The aim is to find the strain along [001] under uniaxial stress that brings the volume per atom of HfTi3O8 (P2) to 11.11 Å³, within 0.01 Å³. Each run is a MACE-MPA-0 calculation in MACE 0.3.16. For reference, the available settings are -2, -1, 0, +1 and +2 %, and no others.

The search starts at 0 %, with a result of 11.02 Å³. The current value is too low. From physics, stretching a crystal usually gives it more volume, so the search steps to +1 %. This gives 11.06 Å³. From the last two runs, a linear estimate gives roughly +2.2 %. The next run is at +2 %, the nearest available setting, with a result of 11.10 Å³. The result meets the target within the tolerance, which ends the search after three runs.